**Determination of the strain along [0001] under uniaxial stress at which PdSe (NiAs type) attains a specified Fermi velocity**

The aim is a Fermi velocity of 4.344 ×10⁵ m/s (tolerance 0.010 ×10⁵ m/s) for PdSe (NiAs type), to be reached by adjusting the strain along [0001] under uniaxial stress. All runs are carried out with VASP 6.6.1 at the r2SCAN level. Calculations are available only at the settings -1, 0, +1 and +2 %.

A first calculation is made at 0 %, with the result 4.503 ×10⁵ m/s. This is too high. Since one run does not show which direction to take, a second run is made at -1 %, giving 4.581 ×10⁵ m/s. From a straight line through the two latest points, the target is expected at about +2.0 %. A run at +2 %, the nearest possible setting, gives 4.343 ×10⁵ m/s. The tolerance is met, and no further runs are needed. In all, three runs were made.